The question is at which biaxial strain in the (100) plane the density of GaInTe2 (I222) reaches 5.997 g/cm³, within 0.010 g/cm³. Calculations with PBE in GPAW answer it. Calculations can be performed at -1, 0, +1 and +2 % and at no other setting.

Run 1: 0 %. Result: 5.904 g/cm³. The current value is too low. It is known that stretching a crystal usually lowers its density. The next setting is chosen on that basis. The run uses -1 %. It gives 6.000 g/cm³. The condition is fulfilled. No further runs are needed.